For GeSe (rock salt), the question is which biaxial strain in the (001) plane yields a density of 5.96 g/cm³, within 0.04 g/cm³. The answer is sought through PBEsol calculations performed with Quantum ESPRESSO 7.5. Results can be obtained at -1.5, 0, +1.5 and +3 %. Intermediate or additional settings are not available.

Starting at -1.5 %, the value obtained is 6.04 g/cm³.

At this stage the result is too high. It is known that stretching a crystal usually lowers its density. The search therefore moves to 0 %, where the value is 5.86 g/cm³.

Between -1.5 % and 0 %, two neighbouring settings, the result passes through the target of 5.96 g/cm³. Neither setting, however, gives a value within the tolerance, so the search finds no match. The nearest value is 6.04 g/cm³, obtained with -1.5 %. Interpolating linearly gives an estimate of about -0.8 % for the target.